How the strain along [001] under uniaxial stress controls the uniaxial stress of InCuSe2 (I-42d)

The task is to find the strain along [001] under uniaxial stress that brings the uniaxial stress of InCuSe2 (I-42d) to 0.739 GPa, within 0.070 GPa. Each run is a calculation with PBE in VASP 6.6.1. Calculations are available only at the following settings: -2, -1, +1 and +2 %.

A first calculation at -1 % yields -0.347 GPa.

So far the result is too low. It is known that more stretching needs more tensile stress. The search therefore moves to +2 %. The value there is 0.742 GPa.

This lies within the tolerance of the target, so the search ends.

An interpolation between the runs places the exact value of 0.739 GPa at about +1.99 %.